### Searching crystals that contain aluminium for a target effective electron mass

Among 10 crystals that contain aluminium, we search for an effective electron mass of 0.28 mₑ, with a tolerance of 0.02 mₑ. The effective electron mass is calculated for one candidate after another, with PBEsol in Quantum ESPRESSO. We already have the minimum direct gap for each candidate from earlier calculations. Here they are.

| candidate | structure | minimum direct gap (eV) |
|---|---|---|
| AlGaO3 | R3m | 2.98 |
| AlGaO3 | Pmn2_1 | 2.49 |
| Al2InSbAs2 | I-4m2 | 0.62 |
| Sc3Zn2AlO8 | R-3m | 3.24 |
| Al2CS | P3m1 | 2.20 |
| AlGa6InN8 | Cm | 1.53 |
| NaAlTe2 | I4/mcm | 1.20 |
| AlGa3In4N8 | P-4 | 0.57 |
| ScAlAs2 | P3m1 | 1.59 |
| Li2AlRhO4 | P-3m1 | 1.24 |

I used a trend from earlier results for crystals that contain aluminium. In these, a larger minimum direct gap mostly comes with a larger effective electron mass.

First we calculate Sc3Zn2AlO8. It gives 0.38 mₑ. The result is above the target. The next candidate should have a smaller minimum direct gap. We choose AlGaO3 (R3m), at 2.98 eV. It gives 0.29 mₑ. This is within the tolerance. So this crystal is the one, found after two runs.